Which of 8 crystals that contain gallium gives an elastic constant C11 of 322 GPa? We accept results within 3 GPa. Calculations use MACE-MPA-0 in MACE 0.3.16, one candidate at a time.

The formation energy of every candidate is already known from earlier calculations. Here they are.

\begin{tabular}{lrr}
\hline
candidate & structure & formation energy (eV/atom) \\
\hline
Al3GaInN5 & R3m & -0.9094 \\
Ga6O & R-3m & -0.4055 \\
AlGaIn2SbAs3 & R3m & -0.2421 \\
MnGaNiPt & F-43m & -0.4117 \\
Ga2GeSe & I-42d & -0.2497 \\
Al4GaSb2As3 & R3m & -0.2988 \\
Ga4InSbP4 & R3m & -0.2872 \\
GaIn3As4 & P3m1 & -0.2597 \\
\hline
\end{tabular}

Among crystals that contain gallium, a higher formation energy mostly goes with a lower elastic constant C11. This comes from earlier results. It helps us pick the next candidate. First up is Ga4InSbP4, with an elastic constant C11 of 109 GPa. The value falls short. Al3GaInN5 has a lower formation energy, namely -0.9094 eV/atom. We calculate it and get 321 GPa. This crystal matches the target within the tolerance. The search is done.